I ran LDA in VASP 6.6.1 to find the biaxial strain in the (001) plane at which Sc2ZrAs2Se2 (Pmmm) reaches a strain normal to the plane of 0.239 %. The tolerance was 0.050 %. I can only run it at -2, -1, +1 and +2 %.

At -2 %, the first result is 0.538 %.

Right now the value is too high. Since a crystal that is stretched in a plane usually gets thinner across it, I moved to +1 %. The value there is -0.260 %.

A linear estimate through the last two runs points to about -0.9 %. -1 % is the nearest setting available, and it gives 0.267 %.

This one is within the tolerance. The search is finished.